Among 9 crystals of space group Cm, we look for one with a shear modulus of 96.41 GPa, to within 3.00 GPa. Candidates are calculated one after another with PET-MAD-S 1.6 in UPET. From earlier calculations, the mean nearest-neighbour distance of every candidate is known. The values are:

| candidate | mean nearest-neighbour distance (Å) |
|---|---|
| Al6SbAsP4 | 2.40 |
| ScAl4InN6 | 1.93 |
| Hf2Ti2SeS7 | 2.46 |
| AlGaIn2Sb4 | 2.70 |
| Mg5Cd3Se3S5 | 2.49 |
| HfNbN2 | 2.20 |
| Mg3Zn3Se5S | 2.45 |
| Cu3I2Br | 2.52 |
| Al2WSnO8 | 1.84 |

In earlier results for crystals of space group Cm, the mean nearest-neighbour distance and the shear modulus mostly move in opposite directions: a larger mean nearest-neighbour distance, a lower shear modulus. This trend guides the search among the candidates. First candidate: Mg3Zn3Se5S, with 22.18 GPa. Too low, so a smaller mean nearest-neighbour distance is chosen: ScAl4InN6, at 1.93 Å. Result: 96.04 GPa. The result is within the tolerance, so this is the crystal that was looked for.